Search for the pressure that gives Mg2Sn (antifluorite) a target mean nearest-neighbour distance

At which pressure does Mg2Sn (antifluorite) have a mean nearest-neighbour distance of 2.86 Å? A deviation of up to 0.01 Å is accepted. The search uses PBEsol calculations run in the unnamed plane-wave code. No runs can be made at settings other than 0, 1, 2 and 3 GPa.

A first run at 0 GPa gives 2.92 Å. The last result was too high. It follows from physics that pressure usually brings the atoms closer together. The search accordingly proceeds to 1 GPa. The run gives 2.90 Å.

A straight line through the last two runs reaches the target at about 3.0 GPa. The nearest available setting is 3 GPa. It gives 2.86 Å. The target of 2.86 Å is met within the tolerance. The search stops here.